Finding the biaxial strain in the (111) plane that gives GaP (zinc blende) a chosen Debye temperature

Calculations with PBEsol in Quantum ESPRESSO 7.5 determine the biaxial strain in the (111) plane that brings the Debye temperature of GaP (zinc blende) to 436.6 K within 0.6 K. Of all settings, only -1.5, 0, +1.5 and +3 % can be used for runs.

The first run, at 0 %, gives 433.6 K. The result is too low, but a single run does not give the direction. At +3 %: 424.8 K. The last two runs, joined by a straight line, put the target near -1.0 %. At -1.5 %, the closest setting available: 436.3 K. That matches 436.6 K within tolerance, and the search stops here, after three runs.